Which of 8 films that contain titanium has a density of states near the Fermi level of 0.46 states/eV per atom, within 0.03 states/eV per atom? The density of states near the Fermi level is calculated for one candidate at a time, with r2SCAN in GPAW. Earlier calculations give the mean nearest-neighbour distance of each candidate. The table lists these values.

```
candidate        crystal structure   film  mean nearest-neighbour distance (Å)
TiC(001)                 rock salt  6.4 Å                                2.128
Ti2AlCu(110)                  Pmmm  6.9 Å                                2.660
TiGe2(010)                    Fddd  6.4 Å                                2.599
ZrTiSi2Ge2(100)                 C2  4.4 Å                                2.503
TiAl(101)                   P4/mmm  6.9 Å                                2.766
TiCu2(001)                    Cmcm  6.5 Å                                2.560
TiNiSiGe(100)               Pmn2_1  7.7 Å                                2.407
Ti2SiGe(100)                Pmn2_1  7.3 Å                                2.492
```

We choose candidates using a trend in earlier results for films that contain titanium. In these, the density of states near the Fermi level is mostly higher when the mean nearest-neighbour distance is larger. The first candidate is TiAl(101). Its density of states near the Fermi level comes out at 1.17 states/eV per atom. The result is above the target. The next choice is TiNiSiGe(100), with a smaller mean nearest-neighbour distance of 2.407 Å. It gives 0.47 states/eV per atom. The result is close enough to the target of 0.46 states/eV per atom. This crystal is the answer, found after two runs.